Calculations with PBE in VASP were used to determine the biaxial strain in the (001) plane for which ZrNiSi2 (Pmn2_1) reaches a volume per atom of 14.267 Å³, within 0.030 Å³. The available runs are restricted to -1.6, -0.8, 0, +0.8 and +1.6 %, and intermediate settings were not computed.

The first run, at 0 %, gives 14.488 Å³. It is known that stretching a crystal usually gives it more volume. As the value so far is too high, the search turned to −0.8 %, where the result was 14.360 Å³. From a straight line through the two latest points, the target should lie at about −1.38 %. The closest setting, −1.6 %, gives 14.251 Å³. This is within the tolerance, which ends the search after three runs.

All of these runs are collected in the following table in the order in which they were carried out.

\begin{tabular}{lr}
\hline
strain (\%) & volume per atom (Å³) \\
\hline
0 & 14.488 \\
-0.8 & 14.360 \\
-1.6 & 14.251 \\
\hline
\end{tabular}